Selecting from crystals that contain silver by mean nearest-neighbour distance

We searched 15 crystals that contain silver for one with a mean nearest-neighbour distance of 2.4674 Å, within 0.0200 Å. Each candidate was calculated in turn with PET-OMat-S in UPET.

Below, the candidates are listed with their known mean atomic mass.

| candidate | structure | mean atomic mass (u) |
|---|---|---|
| CoCu2Ag | Pmm2 | 73.47 |
| Co2Ag | I4/mmm | 75.25 |
| AgRu | Cmmm | 104.47 |
| Al4Ni2CuAg | P4/mmm | 49.59 |
| Ti2AlCo4Ag | Cmmm | 58.29 |
| MgAg | CsCl type | 66.09 |
| InAg2Au | P3m1 | 131.88 |
| InAgSO | P3m1 | 67.69 |
| Ni4CuAgSn2 | R-3m | 80.45 |
| GaAg | CsCl type | 88.80 |
| ZnBe4Ag | F-43m | 34.88 |
| CdAg2SnTe3S | Cc | 107.71 |
| Li2AgPb | F-43m | 82.24 |
| Al3CoNiAg | P3m1 | 51.07 |
| TaCu2AgTe2S2 | P2 | 91.90 |

Earlier results for crystals that contain silver show that those with a higher mean atomic mass mostly have a larger mean nearest-neighbour distance. We used this to guide the choice. InAg2Au was calculated first. It gives 2.8971 Å. The result exceeds the target. Co2Ag, with its lower mean atomic mass of 75.25 u, gives 2.4804 Å. This is the crystal that was sought.